Calculations with PBEsol in GPAW were used to establish at which number of layers the band gap of SnO (P4/nmm) comes to 0.3 eV, with a tolerance of 0.1 eV. These calculations start from structures relaxed with a different method, PBE+D3(BJ). Runs can be carried out at 1, 2, 3 and 4 layers and at no other settings.

At 3 layers, the first calculation yielded 0.5 eV. As the result lies above the target and the trend is not yet known, a second point was calculated at 1 layer, with the result 3.0 eV.

The last step went the wrong way, so the next run was placed on the other side, at 4 layers. It gave 0.2 eV. With this result inside the tolerance, the search was concluded after three runs.